At which share of Sr replaced by Ba does the volume per atom of SrZrO3 (Pnma) come to 15.43 Å³, within 0.05 Å³? The search answers this with SevenNet-l3i5 calculations in SevenNet. Calculations are available only at 0, 25, 50, 75 and 100 %.

Run 1 is at 0 % and gives 14.33 Å³. The first run used an extreme setting. Its value was too low. Only settings on one side remain. The next run uses 25 %. It gives 14.61 Å³. A linear estimate gives about 98 %. The run is made at 100 %, as close as the settings allow. The result is 15.40 Å³. This is within the tolerance. The search ends here.